### Target minimum direct gap: a search among crystals of space group Cmc2_1

Target: a minimum direct gap of 4.47 eV, within 0.20 eV, among 16 crystals of space group Cmc2_1. Candidates are calculated sequentially with PBE in GPAW 26.7.0.

Earlier calculations give the following values of mean nearest-neighbour distance for the candidates.

| candidate | mean nearest-neighbour distance (Å) |
|---|---|
| HfGeTe4 | 2.755 |
| Cs2Se3 | 2.887 |
| Hf2N2O | 1.997 |
| AlB2N3 | 1.616 |
| K2S3 | 2.539 |
| Zr3N2O3 | 2.080 |
| CsAlH4 | 1.891 |
| HfSiTe4 | 2.705 |
| Cs2S3 | 2.647 |
| Hf3N2O3 | 2.077 |
| Si5Sn | 2.401 |
| Si5Ge | 2.372 |
| Al2InAs3 | 2.510 |
| CdPb2As2 | 2.853 |
| TaTlO4 | 2.043 |
| SrMgF4 | 2.076 |

The choice of candidate is guided by earlier results for crystals of space group Cmc2_1: in these, the mean nearest-neighbour distance and minimum direct gap mostly move in opposite directions, so a larger mean nearest-neighbour distance points to a smaller minimum direct gap.

The first candidate is Zr3N2O3, with a calculated minimum direct gap of 2.86 eV. Since the value is too low, AlB2N3 is tried next because of its smaller mean nearest-neighbour distance of 1.616 Å. Its result is 4.35 eV. With this result inside the tolerance, the crystal sought has been found.